Aim: find the biaxial strain in the (0001) plane at which MgZnO2 (R3m) has a mean nearest-neighbour distance of 1.9833 Å, within 0.0010 Å. The runs use PET-OMat-S in UPET. Runs can only be done at -1.2, 0, +1.2 and +2.4 %. Nothing in between is available.

We begin at 0 %, which gives 1.9929 Å. Current result too high. Physically, stretching a crystal usually moves its atoms apart. That points towards -1.2 %, which returns 1.9835 Å. That is near enough to 1.9833 Å. Search finished after two runs.